We wish to know the biaxial strain in the (110) plane at which the maximum zone-centre phonon frequency without LO shift of Si (diamond) comes to 526 cm⁻¹, give or take 1 cm⁻¹. Calculations with r2SCAN, carried out in VASP 6.6.1, will settle the question. Runs are available at -1.5, -0.75, 0, +0.75 and +1.5 % only, so the answer must be sought among these settings.

The opening run is made at 0 %, and it returns 518 cm⁻¹. Too low so far. To learn which way the value moves, we add a run at +0.75 %, which yields 514 cm⁻¹. Drawing a straight line through the two most recent results, we expect the target near -1.50 %. We therefore run at -1.5 %, the closest setting to hand, and obtain 534 cm⁻¹. From a linear estimate, about -0.60 % should hit the target. The closest available setting is -0.75 %, and its result is 526 cm⁻¹. This meets the target of 526 cm⁻¹ within the tolerance, and the search ends after four runs.